Setting the volume per atom of GaAs (zinc blende) through the strain along [111] under uniaxial stress

This section finds the strain along [111] under uniaxial stress that gives GaAs (zinc blende) a volume per atom of 24.59 Å³. The tolerance is 0.02 Å³. GFN1-xTB calculations in tblite 0.8.0 are used. Runs are possible only at 0, +1.2, +2.4 and +3.6 %.

First run: 0 %, giving 24.10 Å³.

So far the value is too low. We know that stretching a crystal usually gives it more volume. The search therefore moves to +2.4 % and obtains 24.42 Å³.

From a straight line through the last two points, the target lies at about +3.7 %. The run at +3.6 % gives 24.58 Å³.

The target is met within the tolerance, and the search is complete.